This search looks among 13 crystals that contain phosphorus for one whose elastic constant C11 equals 155 GPa, within 4 GPa. Candidates are calculated one after the other with PET-MAD-S 1.6 in UPET.

The table below lists the mean nearest-neighbour distance of each candidate, taken from earlier calculations.

```
candidate	mean nearest-neighbour distance (Å)
Ca2SnPCl3 (P4/mmm)	2.8025
AlGaInP3 (I4mm)	2.4429
In2SbP (P3m1)	2.6277
Al4AsP3 (P-43m)	2.3872
Ga3InSb2P2 (R3m)	2.5109
AlGa4P5 (I-4m2)	2.3613
V2PC (P4/mmm)	2.2502
In7P3N4 (R3m)	2.2711
Al3Ga4As4P3 (R3m)	2.3994
K4PCl (P-6m2)	3.1862
GaIn5SbP5 (P3m1)	2.5293
SnP (P-3m1)	2.4239
Al2GaSbP2 (P3m1)	2.4112
```

The choice of candidates is guided by earlier results for crystals that contain phosphorus: there, a larger mean nearest-neighbour distance mostly comes with a lower elastic constant C11.

For the first candidate, K4PCl, the calculation gives 33 GPa. The result is below the target. The search therefore moves to a crystal with a smaller mean nearest-neighbour distance, In2SbP (2.6277 Å), which gives 83 GPa. Since the value is too low, a candidate with a smaller mean nearest-neighbour distance is chosen next. This is Al4AsP3, whose mean nearest-neighbour distance is 2.3872 Å, and its result is 116 GPa. Because the value is too low, the search turns to V2PC, which has a smaller mean nearest-neighbour distance (2.2502 Å). The calculation gives 345 GPa. The last two results, joined by a straight line, meet the target at a mean nearest-neighbour distance of about 2.3639 Å. Of the remaining crystals, AlGa4P5 (2.3613 Å) is closest. It gives 152 GPa. This value matches 155 GPa within the tolerance, so this crystal is the one that was looked for.